Target: band gap of Ba4Sn5PbO15 (P4/mmm) equal to 2.017 eV, tolerance 0.002 eV. Variable: shear strain between [100] and [001]. Method: LAK. Program: VASP. Prior to these calculations, all structures were relaxed with r2SCAN. Runs are available only at the following settings: 0, +2.25, +4.5 and +6.75 %.

Run 1, at 0 %: 2.023 eV. First run: boundary setting, value too high. Consequently only one direction is open. The next run, with +4.5 %, returns 1.965 eV.

Bracket: 0 % to +4.5 %. Next setting: +2.25 %. Result: 2.013 eV. Since the target of 2.017 eV lies between the results for the adjacent settings 0 % and +2.25 %, and neither is within the tolerance, the search stops here. Best result: +2.25 %, with 2.013 eV. The straight line joining both results crosses the target at roughly +1.4 %.

Each run described above appears below, ordered by time of execution.

\begin{tabular}{lr}
\hline
strain (\%) & band gap (eV) \\
\hline
0 & 2.023 \\
4.5 & 1.965 \\
2.25 & 2.013 \\
\hline
\end{tabular}